### Matching a target formation energy among crystals of space group R-3m

The question is which of 12 crystals of space group R-3m has a formation energy of -0.892 eV/atom, to within 0.100 eV/atom. We answer it with r2SCAN calculations in GPAW, one candidate at a time. The following table gives the mean atomic mass of each candidate, available before the search.

```
candidate    mean atomic mass (u)
TiAlN2                         26
MoSn3S8                        59
InFe6Si                        60
GaInTe2                       110
Ca2BrN                         44
Mo2N                           69
NaBiF4                         51
RbPt2S3                        95
Hf2Ti6C5                       54
PdRu                          104
Cs4Ni3HgF12                    57
Cd2SbBr                       107
```

We rely on earlier results for crystals of space group R-3m, in which a higher mean atomic mass mostly accompanies a higher formation energy, to select among the candidates.

The search begins with GaInTe2, which yields -0.311 eV/atom. Being above the target, this points to a crystal with a lower mean atomic mass, and RbPt2S3, at 95 u, yields -0.840 eV/atom. This crystal meets the requirement, and no further candidates need checking.